### A search over crystals of two elements for a given minimum direct gap

The task is to find, among 9 crystals of two elements, a crystal with a minimum direct gap of 2.1 eV, within 0.2 eV. Candidates are calculated one after another with PBE in Quantum ESPRESSO 7.5. The geometries entering these calculations come from an earlier relaxation with LDA.

Each candidate's mean atomic mass is available beforehand and is shown in the table.

| candidate | structure | mean atomic mass (u) |
|---|---|---|
| Ta2O5 | I4/mmm | 63.1 |
| NiAs2 | C2/c | 69.5 |
| Ga2O3 | R-3c | 37.5 |
| MgO | rock salt | 20.2 |
| AlN | wurtzite | 20.5 |
| Nb2O5 | I4/mmm | 38.0 |
| BN | wurtzite | 12.4 |
| SiO2 | P3_221 | 20.0 |
| Al2O3 | R-3c | 20.4 |

Among crystals of two elements, a higher mean atomic mass has mostly been found together with a smaller minimum direct gap in earlier results. The search makes use of this.

1. For MgO, taken first, the result is 5.1 eV.
2. Since the value lies above the target, Nb2O5 follows, with its higher mean atomic mass of 38.0 u. It yields 1.1 eV.
3. According to a straight line through the last two points, the target lies at a mean atomic mass of about 33.5 u. The remaining candidate closest to this is Ga2O3 (37.5 u), giving 3.4 eV.

The rule guiding the search and the values computed so far both point to a mean atomic mass from 37.5 u to 38.0 u. Every candidate not yet tried lies outside this interval. The search therefore ends after three runs, with Nb2O5 closest at 1.1 eV.